To find a crystal with a density of 9.4 g/cm³, within 0.3 g/cm³, among 16 crystals with the Heusler structure, the candidates are calculated successively with SevenNet-0 in SevenNet.

The table below gives the mean atomic mass of every candidate, which is known in advance.

```
candidate  mean atomic mass (u)
MnGaNi2                      61
ScZn2Ru                      69
LiGa2Co                      51
ScNi2Sb                      71
MnGaPd2                      84
ZnFeCo2                      60
NbMn2Al                      57
KTl2Bi                      164
LiPd2Bi                     107
CuAg2Sn                      99
AlFe2Mo                      59
MnGaPt2                     129
InFeCo2                      72
NbAlRu2                      81
AlFe2W                       81
TiTaW2                      149
```

Earlier results for crystals with the Heusler structure show that those with a higher mean atomic mass mostly have a higher density, and this guides the choice of candidates.

The first calculation, for NbMn2Al, gives a density of 7.1 g/cm³. Since the value falls short of the target, the next candidate should have a higher mean atomic mass. The choice falls on MnGaPd2 (84 u), which gives 9.4 g/cm³. This crystal is therefore the one sought, and the search ends.